### Searching over the biaxial strain in the (001) plane for a wanted mean nearest-neighbour distance of FePt (P4/mmm)

Which biaxial strain in the (001) plane gives FePt (P4/mmm) a mean nearest-neighbour distance of 2.652 Å? A result within 0.001 Å counts as a hit. Runs are made with MEAM in LAMMPS. Only a fixed set of settings is available. These are -0.8, 0, +0.8 and +1.6 %.

We start at 0 %. The result is 2.646 Å. This value is too low. One run does not show which way to go. So we make a second run at +1.6 %. It gives 2.636 Å. By a straight line through the last two points, the target lies at about -0.96 %. We run at -0.8 %, the nearest setting. This gives 2.652 Å. This value is close enough to the target. No further runs are needed.